**Searching crystals of three elements for a wanted band gap**

Which of 12 crystals of three elements has a band gap of 2.44 eV, within 0.20 eV? We calculate the band gap for one candidate at a time with G0W0@PBE in VASP. All structures used here had first been relaxed with PBE+D3(BJ).

The mean atomic mass needs no new calculation. The values for all candidates are these:

| candidate | structure | mean atomic mass (u) |
|---|---|---|
| ZrPtS4 | P2/m | 69 |
| AsPI6 | R3 | 108 |
| Al2SeS | P2_1/m | 41 |
| CrWO6 | Pm | 41 |
| TaNbCl8 | C2 | 56 |
| Mo2SeS3 | P2_1/m | 61 |
| In4Se3S | Pm | 91 |
| ScAlO3 | R3m | 24 |
| ZrTiS6 | Pm | 41 |
| Ga4Se3S | Pm | 68 |
| Li2MgO2 | P-3m1 | 14 |
| ScGaO3 | P3m1 | 33 |

Earlier results for crystals of three elements show that those with a higher mean atomic mass mostly have a smaller band gap, and we use this to guide the choice.

1. Our first choice is Li2MgO2. Its band gap is 7.73 eV.
2. The result is above the target, so we pick a crystal with a higher mean atomic mass. In4Se3S, at 91 u, gives 0.98 eV.
3. Going by a linear estimate through the last two results, the target lies at a mean atomic mass near 74 u. Among the remaining crystals, ZrPtS4 is closest with 69 u, and it gives 1.24 eV.
4. The result is below the target, so we pick a crystal with a lower mean atomic mass. TaNbCl8, at 56 u, gives 2.36 eV.

Its value matches the target of 2.44 eV within the tolerance, so this is the crystal the search was meant to find.